### Searching crystals with the Heusler structure for a given Debye temperature

We have 13 crystals with the Heusler structure, and we want the one whose Debye temperature comes to 122.8 K, give or take 20.0 K. Each candidate gets its own MACE-MPA-0 calculation in MACE.

Here is the volume per atom for each candidate, known from earlier calculations:

```
candidate  volume per atom (Å³)
TiAl2Ni                  13.770
Li2LaIn                  22.162
CsNa2Sb                  32.977
VAlFe2                   11.732
CsNa2Bi                  35.420
LuMgZn2                  19.380
Al2CoNi                  11.808
AlOs2Mo                  14.211
RuWGe2                   14.694
Li2LaGa                  20.278
Li2LaAl                  21.027
Al2CoCu                  12.139
LiPdSn2                  19.777
```

Among crystals with the Heusler structure, earlier results show that a larger volume per atom mostly comes with a lower Debye temperature. This guides which candidate we try next. The first candidate is RuWGe2, which gives 252.4 K. The result exceeds the target, so a larger volume per atom is needed. Li2LaAl has 21.027 Å³ and gives 362.0 K. That went the wrong way: Li2LaAl took us away from the target. The volume per atom is only a rough guide. Since the value lies above the target, we choose a larger volume per atom and calculate CsNa2Sb (32.977 Å³), which gives 121.5 K. This is the one, so we stop the search here.